Here the uniaxial stress of MgCr2O4 (Cmcm) should come out at -2.014 GPa, within 0.200 GPa. The unknown is the strain along [001] under uniaxial stress. We search for it with CHGNet 0.3.0 runs in the chgnet package. Calculations can be run at -1, -0.5, +0.5 and +1 %, and at no other setting.

At +1 %, the starting point, the value is 1.921 GPa. The current value is too high. It is known that more stretching needs more tensile stress. This points towards -0.5 %, which gives -0.984 GPa. A straight line through the last two runs reaches the target at about -1.03 %. The nearest setting available is -1 %. It gives -1.885 GPa. This is within the tolerance, so the search ends.